# Searching among crystals of space group P3m1 for a wanted elastic constant C44

We want to find, among 14 crystals of space group P3m1, a crystal with an elastic constant C44 of 74.59 GPa, allowing 5.00 GPa either way. The elastic constant C44 is calculated for one candidate after another with PET-OMAD-S in UPET. From earlier calculations, we already know the formation energy of each candidate. They are listed here.

```
candidate     formation energy (eV/atom)
In2AuP3                          -0.0032
Hg4Te2SeS                        -0.1371
TiNb2CN2                         -1.2157
HfTaV2N4                         -1.3670
MgBeCdS3                         -0.9471
Cd2HgSeS2                        -0.4563
ZnSiSb2                           0.1163
Al6AsPN4                         -0.8678
Zr2Si4Ge3C3                       0.0715
Al6As5P                          -0.4494
CdSnTeSe                         -0.2924
AlGaIn2P4                        -0.3122
TaVN                             -0.9843
ZnCd3Hg2Se5S                     -0.4434
```

Among crystals of space group P3m1, earlier results show that the elastic constant C44 is mostly lower when the formation energy is higher. This guides our choice of candidate.

1. First up is AlGaIn2P4, for which we obtain 29.29 GPa.
2. We are below the target, so we go to Al6AsPN4, whose formation energy of -0.8678 eV/atom is lower. This gives 29.77 GPa.
3. Too low. The next candidate should have a lower formation energy, so we take TiNb2CN2, at -1.2157 eV/atom, and get 171.56 GPa.
4. If the formation energy and the result were linked by a straight line, the target would sit at about -0.9778 eV/atom. We choose TaVN, whose formation energy of -0.9843 eV/atom is closest, and get 71.84 GPa.

We are now close enough to the target of 74.59 GPa, and this crystal is the one we wanted.